A search by transverse speed of sound among crystals of space group P4/mmm

Question: which of 12 crystals of space group P4/mmm has a transverse speed of sound of 2.329 km/s, within 0.080 km/s? The transverse speed of sound is calculated with PET-OMAD-S in UPET, one candidate at a time. We start from known values. Earlier calculations give the following mean nearest-neighbour distance for the candidates:

```
candidate,mean nearest-neighbour distance (Å)
Pb2TeS,3.10
HfNbC2,2.26
Ta2Al5Cu,2.69
Sc2AlGa,2.88
LaY,3.48
TaNbN2,2.19
TiTaW2,2.75
GaPt6Pb,2.75
CaGe2Sn,3.09
TaAl3,2.80
NaSc2AgTe4,2.92
SrCaTe2,3.23
```

Among crystals of space group P4/mmm, earlier results link the two properties. When the mean nearest-neighbour distance is larger, the transverse speed of sound is mostly lower. The choice follows this. Start with SrCaTe2. Result: 2.215 km/s. The result is below the target. So the next pick is CaGe2Sn, with a smaller mean nearest-neighbour distance of 3.09 Å. It gives 1.995 km/s. For CaGe2Sn the value went the wrong way. The rule of thumb failed here. The mean nearest-neighbour distance is not the only factor. The search continues. Since the result is too low, the next candidate has a smaller mean nearest-neighbour distance. This is NaSc2AgTe4, with 2.92 Å. Its result: 2.066 km/s. From the last two results, a straight line gives a mean nearest-neighbour distance of about 2.29 Å. The candidate HfNbC2, at 2.26 Å, is nearest. It gives 3.885 km/s. By a linear estimate the target lies at a mean nearest-neighbour distance near 2.82 Å. Among those left, TaAl3 is closest (2.80 Å). Its result: 2.305 km/s. This is the crystal that was sought.